A crystal with a chosen Fermi velocity among crystals that contain molybdenum

The task in this entry is to find, among 12 crystals that contain molybdenum, one whose Fermi velocity is 2.691 ×10⁵ m/s within 0.200 ×10⁵ m/s. Each candidate is calculated separately with PBEsol in FLEUR MaX-R8.1.

Each candidate's mean atomic mass is given below. These values are known before the search starts.

<table>
<tr><th>candidate</th><th>mean atomic mass (u)</th></tr>
<tr><td>CoNiCuMo (I-4m2)</td><td>69</td></tr>
<tr><td>TaMo2 (Fmmm)</td><td>124</td></tr>
<tr><td>AgMo (WC type)</td><td>102</td></tr>
<tr><td>TaW2Mo (P4/mmm)</td><td>161</td></tr>
<tr><td>TiMoN2 (R-3m)</td><td>43</td></tr>
<tr><td>HfMoC2 (P4/mmm)</td><td>75</td></tr>
<tr><td>PtRhMo2 (P4mm)</td><td>122</td></tr>
<tr><td>InFeMo (I4mm)</td><td>89</td></tr>
<tr><td>MoP (WC type)</td><td>63</td></tr>
<tr><td>ScCrMo2 (P2/m)</td><td>72</td></tr>
<tr><td>NbMo3 (P4/mmm)</td><td>95</td></tr>
<tr><td>TaMo3 (Cmmm)</td><td>117</td></tr>
</table>

For crystals that contain molybdenum, earlier results show that a higher Fermi velocity mostly comes with a higher mean atomic mass. This guides my choice among the candidates.

I start with PtRhMo2 and obtain 4.867 ×10⁵ m/s. Since the result lies above the target, I choose a candidate with a lower mean atomic mass. It is InFeMo (89 u), and the result is 2.746 ×10⁵ m/s. The search is complete after two runs, since this is the crystal sought.